This search targets a band gap of 5.99 eV (within 0.10 eV) among 15 crystals that contain aluminium. I calculate candidates one by one with WC in Elk 10.4.9. The structures used here had been relaxed beforehand with PBEsol, a different method. The following table lists the mean atomic mass of all candidates, which is known beforehand.

```
candidate           mean atomic mass (u)
Sc2AlInN4 (Pmm2)                      36
GaAlN2 (R3m)                          31
Al4SbAsP2 (Pmm2)                      46
Al2O3 (R-3c)                          20
TiAlC2 (P4/mmm)                       25
Al2Cu (P4/mmm)                        39
AlRu (CsCl type)                      64
AlSb (I-4m2)                          74
Al3SbAs2 (Imm2)                       59
AlGa2InSb2As2 (Pm)                    84
AlP (wurtzite)                        29
InAlN2 (P3m1)                         42
TiAlCoCu (P4mm)                       49
AlOs (CsCl type)                     109
AlInAsP (Pmm2)                        62
```

I guide the selection by a trend seen in earlier results for crystals that contain aluminium: a higher mean atomic mass mostly comes with a smaller band gap.

I begin with TiAlC2 and find a band gap of 0.00 eV.

The result falls short of the target. I therefore choose Al2O3, whose mean atomic mass is lower at 20 u, and obtain 6.05 eV.

I therefore take this crystal as the one I was looking for, since its result meets the target within the tolerance. In total I made two runs.